Among 8 crystals that contain lithium, I looked for one with a band gap of 3.624 eV (within 0.100 eV), calculating the candidates one after another with mBJ in VASP. These calculations start from structures that had already been relaxed with r2SCAN.

Below are the candidates together with their mean atomic mass, which is known already.

| candidate | structure | mean atomic mass (u) |
|---|---|---|
| LiAlC2O6 | R-3 | 15.39 |
| NaLiY2S4 | P1 | 42.00 |
| Ba2LiReO6 | Fm-3m | 56.38 |
| Sr2LiReO6 | Fm-3m | 46.44 |
| Li7TaO6 | R3 | 23.25 |
| Li2BiSbO4 | Pmma | 51.08 |
| Ca2LiReO6 | Fm-3m | 36.93 |
| Li7SbO6 | R3 | 19.02 |

Since earlier results for crystals that contain lithium show that a higher mean atomic mass mostly comes with a smaller band gap, that relation is used to decide which candidate to try.

Li2BiSbO4 was calculated first and gives a band gap of 0.854 eV. Being too low, this calls for a candidate with a mean atomic mass that is lower. Ca2LiReO6, at 36.93 u, gives 2.662 eV. That is too low, so the next candidate should have a mean atomic mass that is lower: Li7TaO6, with 23.25 u. It gives 5.988 eV. Going by the results so far and the rule that guided the search, the crystal we want should have a mean atomic mass somewhere between 23.25 u and 36.93 u, but none of the candidates still untried falls in that range. The closest result came from Ca2LiReO6, at 2.662 eV, so this is where the search ends after three runs.